**Search over biaxial strain in its plane for a prescribed mean nearest-neighbour distance of TiSn2S6 (single layer)**

This section describes a search for the biaxial strain in its plane at which the calculated mean nearest-neighbour distance of TiSn2S6 (single layer) equals 2.502 Å within 0.001 Å. All runs used PBEsol as implemented in VASP 6.6.1. Runs are available at -1.5, -0.75, 0, +0.75 and +1.5 % and at no other settings.

A calculation at 0 % gives a value of 2.490 Å. The value obtained so far is too low. Since stretching a crystal usually moves its atoms apart, the next run was made at +1.5 %, which gives 2.502 Å. This meets the target within the tolerance, and the search is therefore complete.